## Selecting one of the crystals that contain magnesium by its effective hole mass

The task is to find, among 13 crystals that contain magnesium, one with an effective hole mass of 0.49 mₑ ± 0.02 mₑ. Candidates are calculated one after another with r2SCAN in VASP 6.6.1. Before the search starts, the band gap of the candidates is already available from earlier calculations. The values are collected here.

```
candidate	structure	band gap (eV)
MgHgGe2As4	I-4	0.3
MgBeHg2Te4	P3m1	0.6
MgCuAgSiSe4	I-4	1.1
MgCd3Te4	P-43m	1.6
SrMg2N2	P-3m1	2.4
Mg4PbSe2S3	I4mm	1.3
Mg2ZnCdSeS3	Cm	2.6
MgCdHgTe3	C222	1.0
Mg2ZnCd2Hg3Te8	Cm	0.9
MgCd2HgS4	Cm	1.5
Mg4As2S	P-6m2	1.1
SrMgS2	P4/mmm	2.2
MgCd2Se3	P3m1	1.5
```

A guide for the search comes from earlier results for crystals that contain magnesium. Within this group, a larger band gap mostly goes with a larger effective hole mass. Starting with MgCd2Se3, the calculated effective hole mass is 0.34 mₑ. The value is too low. We move to a larger band gap and take MgCd3Te4 (1.6 eV), which gives 0.28 mₑ. With MgCd3Te4 the value moved away from the target, contrary to the rule of thumb. The band gap evidently does not decide everything, and the search goes on. Because the last result falls short of the target, SrMgS2 is taken next for its larger band gap of 2.2 eV. Its result is 0.49 mₑ. With this the search is complete. This crystal meets the target of 0.49 mₑ within the tolerance.